Exercise: the biaxial strain in the (001) plane that gives BAs (zinc blende) a chosen maximum zone-centre phonon frequency without LO shift

The maximum zone-centre phonon frequency without LO shift of BAs (zinc blende) is to reach 704.86 cm⁻¹, within 3.00 cm⁻¹, by a suitable choice of biaxial strain in the (001) plane. Calculations with PBEsol in VASP find it. The search is restricted to -3, -1.5, 0, +1.5 and +3 %, since no other settings can be run.

We begin at 0 % and obtain 691.41 cm⁻¹. This is too low, and one run cannot show which way to go, so a second run is made at −1.5 %. It gives 706.88 cm⁻¹. This matches 704.86 cm⁻¹ within the tolerance, which ends the search.